Here we're looking for the pressure that gives BaSrCd4As4 (P-3m1) a band gap of 0.22 eV, within 0.01 eV. The calculations are done with PBE in SIESTA. The atomic positions and cells were relaxed with r2SCAN first. The runs are limited to 0, 0.5, 1 and 2 GPa, with nothing in between.

Our first run is at 2 GPa, and it comes out at 0.33 eV. Too high on the first try, and that was at the end of the range, so there is nothing further in that direction. We go to 1 GPa, which comes out at 0.28 eV. If you draw a straight line through the last two points, it reaches the target near -0.20 GPa. So we go to 0 GPa, the closest available, and get 0.22 eV. This is close enough to 0.22 eV, within the tolerance, so the search is done after three runs.